Setting the mean nearest-neighbour distance of CuAg2Sn (Pmn2_1) by varying the pressure

The task is to find the pressure at which CuAg2Sn (Pmn2_1) has a mean nearest-neighbour distance of 2.70 Å, to within 0.01 Å. Each run uses PBEsol in GPAW. Runs can only be done at 0, 5, 10, 15 and 20 GPa. Nothing in between is available.

Starting at 0 GPa, the calculation returns 2.81 Å. So far the result is too high. It is known that pressure usually brings the atoms closer together. This points to 10 GPa as the next setting, and it gives 2.75 Å. A straight line through the two latest runs crosses the target at about 18.3 GPa. The run at 20 GPa, nearest to this, gives 2.70 Å. This meets the tolerance, which ends the search after three runs.